We want to find the pressure at which SrBi2O6 (P-31m) has a minimum direct gap of 1.76 eV, give or take 0.01 eV. To find it, we run PBEsol calculations in FLEUR MaX-R8.1. The atomic positions and cell shapes were relaxed in advance, using HSE06. The available settings are limited to 0, 2.5, 5 and 7.5 GPa.

The first calculation is done at 0 GPa. It comes out at 1.70 eV. The value from the first run, made at one end of the range of settings, is too low. The remaining candidates all lie on one side of it. Taking 5 GPa next, we get 1.81 eV.

The last two runs, joined by a straight line, put the target at roughly 2.7 GPa. At 2.5 GPa, the closest setting to that, the result is 1.76 eV. The result falls within the tolerance, so the search is finished after three runs.